## Finding the strain along [010] under uniaxial stress that gives Mo4Te6SeS (Pm) a chosen minimum direct gap

This section finds the strain along [010] under uniaxial stress at which the minimum direct gap of Mo4Te6SeS (Pm) comes to 0.77 eV, within 0.01 eV, using calculations with GLLB-SC in GPAW. Structural relaxation was done beforehand with r2SCAN+D3(BJ), a different method from that of the calculations themselves. Calculations are available only at -1, -0.5, 0, +0.5 and +1 %.

Starting at 0 %, the result is 0.82 eV. Too high so far. A second run at +1 % is needed to see which way to go, and it gives 0.77 eV. The target is reached within the tolerance, and the search finishes here.